This section determines, by PET-OMat-S calculations in UPET 0.3.1, the share of Li replaced by Na for which the mean nearest-neighbour distance of Li2Se (antifluorite) is 2.6109 Å, within 0.0050 Å. No settings other than 0, 12.5, 50, 87.5 and 100 % are accessible to calculation.

The initial run is made at 0 % and gives 2.5979 Å. The value from the first run was too low, and that run already used an extreme setting. So the search can only go one way. 50 % comes next and gives 2.8104 Å. The target is enclosed by the runs at 0 % and 50 %. The setting 12.5 % lies between them and gives 2.6233 Å. The search ended without a matching setting. The results for 0 % and 12.5 %, adjacent among the available settings, bracket the target of 2.6109 Å, yet both lie outside the tolerance. The nearest result, 2.6233 Å, belongs to 12.5 %, and a straight line between the two results reaches the target at approximately 6 %.